Finding the biaxial strain in the (010) plane that gives Au4Mo (C2/m) a set maximum lasting d-shell moment

We calculate the maximum lasting d-shell moment of Au4Mo (C2/m) with PBEsol+DMFT in w2dynamics 1.1.5 on the bands of Quantum ESPRESSO 7.5 at several values of the biaxial strain in the (010) plane until it equals 1.46 μB within 0.01 μB. The crystal structures were relaxed beforehand with PBEsol. The DMFT results are for the paramagnetic state at 600 K. Runs are possible only at -1, 0, +1 and +2 %.

The first run, at +1 %, gives 1.60 μB.

This is too high. To find the direction, a second run at +2 % gives 1.65 μB.

Drawing a straight line through the last two results gives roughly -1.8 %. The closest setting, -1 %, yields 1.46 μB.

This matches 1.46 μB within the tolerance. The search ends after three runs.